Below, 12 films with (100) faces are examined one at a time until one has an ionisation energy within 0.1 eV of 5.5 eV. Each ionisation energy is calculated with PBE in the unnamed plane-wave code.

Earlier calculations give the band gap for every candidate, as shown in the following table.

```
candidate        crystal structure    film  band gap (eV)
Pb6Te2SeS3(100)               C2/m  13.2 Å            1.0
In5AsN4(100)                  Imm2   5.5 Å            0.4
Al2BN3(100)                 Cmc2_1  13.4 Å            2.9
Sn4PbTe4Se(100)               I4mm   6.8 Å            0.3
La4Se3N2(100)                 Pnnm  14.4 Å            0.5
AlGa4P5(100)                  Imm2   7.8 Å            1.4
SrZrTiPbO6(100)                I-4   8.6 Å            2.5
Sr2NiMoO6(100)                I4/m  11.1 Å            0.2
TaVO5(100)                  Pmn2_1   5.6 Å            1.6
GaAlAs2(100)                Pmn2_1   8.1 Å            1.1
B2Te5(100)                    I4/m  16.0 Å            0.6
ZrHfO4(100)                   P2_1   5.1 Å            3.5
```

Earlier results for films with (100) faces show that those with a larger band gap mostly have a higher ionisation energy. This guides the choice of the next candidate.

Starting with GaAlAs2(100), we obtain 5.2 eV.

Too low. Moving to a larger band gap, the search takes TaVO5(100), at 1.6 eV, which returns 6.4 eV.

The result lies above the target, so the search moves to a smaller band gap. AlGa4P5(100), at 1.4 eV, gives 5.5 eV.

So this is the crystal that was looked for, and no further candidates need to be checked.